The aim is to determine at which shear strain between [100] and [010] the minimum direct gap of SiGe (Pmna) reaches 0.573 eV, within 0.006 eV. This is addressed with calculations at the PBE level in GPAW. Calculations are available only at 0, +1.5, +3 and +4.5 %.

Initially, a run is made at 0 %. It returns 0.590 eV. A value that is too high at the very edge of the range leaves only one direction open. Accordingly, +3 % is tried next, with a result of 0.514 eV. The target is now bracketed by the runs at 0 % and +3 %. A run at +1.5 %, between these two settings, gives 0.561 eV. The search ends without a setting that satisfies the tolerance. Settings 0 % and +1.5 % are neighbours, and the target of 0.573 eV lies between their results. Of these, +1.5 % comes closest, at 0.561 eV. Interpolating linearly, the target would be reached near +0.9 %.